Which biaxial strain in the (001) plane gives Al4Sb3P (P-43m) the density we want

The question is at which biaxial strain in the (001) plane the density of Al4Sb3P (P-43m) reaches 3.97 g/cm³, within 0.01 g/cm³. I answered it with PET-OMat-S+D3(BJ) calculations in UPET 0.3.1. The settings available to me are -3, -2, -1 and 0 %, and nothing in between.

The first run, at 0 %, gives 3.93 g/cm³. The current value is too low. The relevant fact here is that stretching a crystal usually lowers its density. Following it, the next setting is −2 %. That run gives 4.01 g/cm³.

From the last two runs, a linear estimate gives about −1.0 %. The closest available choice is −1 %. The result there is 3.97 g/cm³. That is within the tolerance, so the search stops here.